Goal: find the pressure at which MoTeSe (P6_3mc) has an effective hole mass of 0.96 mₑ (±0.01 mₑ). All runs used rev-vdW-DF2 in VASP 6.6.1. Runs are only available at 0, 2, 4 and 8 GPa.

Starting at 0 GPa: 1.16 mₑ.

The value from the first run, at the edge of the available settings, is too high. That leaves one direction only, and 2 GPa gives 1.07 mₑ.

The last two runs, joined by a straight line, put the target near 4.4 GPa. The closest available, 4 GPa, gives 1.01 mₑ.

Right direction, but not far enough, so next is 8 GPa: 0.95 mₑ.

Close enough to 0.96 mₑ, so that ends the search after four runs.